Finding the pressure that gives In7Au4Sb (Amm2) a chosen density

We want the density of In7Au4Sb (Amm2) to come to 10.23 g/cm³, give or take 0.03 g/cm³, by changing the pressure. Each run is a calculation with PBEsol in GPAW. Only the following settings are available for runs: 0, 1, 2, 3 and 4 GPa.

The run at 0 GPa comes first and gives 10.07 g/cm³.

Because pressure raises the density, a result that is too low points toward 2 GPa. Running at 2 GPa, we obtain 10.33 g/cm³.

Drawing a straight line through the last two results, we expect the target near 1.2 GPa. We run at 1 GPa, the closest setting available, and obtain 10.21 g/cm³.

That is within the tolerance, and the search is complete.

The runs discussed so far are summarised below, in the sequence in which they were performed.

```
pressure (GPa)  density (g/cm³)
0                         10.07
2                         10.33
1                         10.21
```